# Screening of crystals that contain aluminium for band gap

Calculations with PBEsol in VASP 6.6.1, made for one candidate at a time, are used to identify which of 11 crystals that contain aluminium has a band gap of 3.564 eV, within 0.100 eV.

Known values of the mean atomic mass for all candidates appear in the table below.

\begin{tabular}{lr}
\hline
candidate & mean atomic mass (u) \\
\hline
CdAl2O4 (Cmcm) & 33 \\
Ti5Al10Ru (P4mm) & 38 \\
Sc5Al3N8 (C2/m) & 26 \\
ScAl6GaN8 (Pm) & 24 \\
AlB3As4 (P-43m) & 45 \\
Al3AsPN (Imm2) & 33 \\
AlAgTe2 (I-42d) & 98 \\
Al4Pt2Ru2Mo (P3m1) & 88 \\
Al2Ga3N5 (Imm2) & 33 \\
Al2Ga3InSb3As3 (P1) & 81 \\
Hf2Nb2AlN5 (I4/mmm) & 64 \\
\hline
\end{tabular}

Guided by earlier results for crystals that contain aluminium, in which a higher mean atomic mass mostly came with a smaller band gap, the search picks its candidates accordingly.

The search starts with AlAgTe2, whose band gap is found to be 1.096 eV. Too low a result leads to AlB3As4, a candidate with a lower mean atomic mass (45 u). The calculation gives 0.778 eV. Against expectation from the mean atomic mass, the value for AlB3As4 lies further from the target. Other factors evidently play a part, and the search continues. Because the last result is too low, ScAl6GaN8 is chosen next for its lower mean atomic mass, 24 u. It yields 3.607 eV. With this value inside the tolerance, the search is complete after three runs.